Search among crystals that contain phosphorus by minimum optical phonon frequency

Calculations with PET-MAD-S 1.6 in UPET are made, candidate by candidate, to find which of 13 crystals that contain phosphorus reaches a minimum optical phonon frequency of 42 cm⁻¹ within 5 cm⁻¹.

The bulk modulus of each candidate is known from earlier calculations and is listed below.

| candidate | bulk modulus (GPa) |
|---|---|
| Al3In2AsP4 (R3m) | 71 |
| In4Sb2PN (R3m) | 55 |
| AlIn3B2P6 (Cm) | 84 |
| In5BiSb3P (R3m) | 44 |
| TaWMo3P5 (P3m1) | 201 |
| AlInAsP (Pmm2) | 67 |
| B3AsPN (P3m1) | 188 |
| B5PN4 (R3m) | 293 |
| Al3GaSb3P (Cm) | 56 |
| Ga5SbAsP3 (R3m) | 68 |
| In7Sb2As4P (R3m) | 52 |
| GaTlAsP (Pmm2) | 61 |
| ZnPbP2 (P-4m2) | 64 |

A trend is known from earlier results for crystals that contain phosphorus: a higher bulk modulus mostly goes with a higher minimum optical phonon frequency. It is applied here to guide the choice.

1. A value of 23 cm⁻¹ is calculated for the first candidate, In7Sb2As4P.
2. A higher bulk modulus is sought because the last value is too low. The candidate Al3In2AsP4 (71 GPa) is taken and gives 44 cm⁻¹.

This is the crystal that was looked for. The search is concluded after two runs.